The question is at which biaxial strain in the (010) plane the mean nearest-neighbour distance of YTaO4 (P2/c) reaches 1.9708 Å, within 0.0020 Å. Calculations with PET-OMAD-S in UPET 0.3.1 answer it. We can run calculations at the following settings only: -1.2, 0, +1.2 and +2.4 %.

The first setting tried is 0 %. The calculation gives 1.9748 Å. The current value is too high. From physics, stretching a crystal usually moves its atoms apart. The search therefore moves to −1.2 %. This run gives 1.9664 Å. Between −1.2 % and 0 % the result passes the target of 1.9708 Å. Neither of these neighbouring settings lands within the tolerance. There is no further setting between them. The closest is 0 %, giving 1.9748 Å. Linear interpolation places the target at about −0.6 %.